Which of these 15 crystals of space group R-3m has a transverse speed of sound of 2.091 km/s, within 0.100 km/s? The transverse speed of sound is calculated with MACE-MPA-0 in MACE, one candidate at a time. The volume per atom of every candidate is already known from earlier calculations:

```
candidate    volume per atom (Å³)
AlIn3N4                     11.84
Ni3Pd                       12.22
Al4NiRu                     16.20
VMoN2                        9.43
MgCd4O5                     12.80
CoNiCu2                     11.36
ThB2C                       12.53
GeSb2Te2Se2                 27.36
Sc3In2N5                    12.05
Fe3Mo3Sn2                   14.90
Sc4AlN5                     10.90
ZrSnH4                       9.69
Mg4InSb                     26.39
Hf4NbN5                     11.54
RbLi6BiO6                   11.48
```

In earlier results for crystals of space group R-3m, the ones with a larger volume per atom have mostly had a lower transverse speed of sound. We use this to pick the next candidate.

We start with VMoN2, which gives 3.423 km/s.

The result is above the target, so the next candidate should have a larger volume per atom. Al4NiRu, with 16.20 Å³, comes out at 3.005 km/s.

Too high. We move to a larger volume per atom and try Mg4InSb (26.39 Å³), which gives 2.042 km/s.

That matches the target of 2.091 km/s, so the search ends here.